### Finding the biaxial strain in the (10-10) plane that gives AlInS3 (P6_3/mmc) a wanted minimum direct gap

The question here is which biaxial strain in the (10-10) plane gives AlInS3 (P6_3/mmc) a minimum direct gap of 1.20 eV, within 0.01 eV. We calculate the minimum direct gap with PBEsol, using VASP 6.6.1. We can only run the calculations at -2, -1, 0, +1 and +2 %.

The first run, at 0 %, gives 1.18 eV. This is too low, and one run does not show which way to move, so we make a second run at +1 %. It gives 1.11 eV. Since the last step moves the result away from the target, we turn around and run at -1 %. It yields 1.24 eV. Settings -1 % and 0 % sit next to each other, and their results enclose 1.20 eV. Neither one is close enough, so the search ends without a match. The nearest result comes from 0 % (1.18 eV). Interpolating linearly between them gives about -0.3 %.